The target was a mean nearest-neighbour distance of 3.1751 Å, within 0.0040 Å, for La4BiSb3 (Pm-3m), to be reached by choosing the strain along [001] under uniaxial stress. The calculations were done with PBE+D3(BJ) in CP2K. The calculations could be set up only at the following settings: -2.25, -1.5, -0.75 and 0 %.

The search began at 0 %, which gave 3.2504 Å.
The value so far was too high. Since stretching a crystal usually moves its atoms apart, the next run used −1.5 %, which gave 3.2018 Å.
A linear estimate from the last two runs put the target at about −2.32 %, so the next run was at −2.25 %, the closest setting available. It gave 3.1774 Å.
This met the target within the tolerance. In all, three runs were made.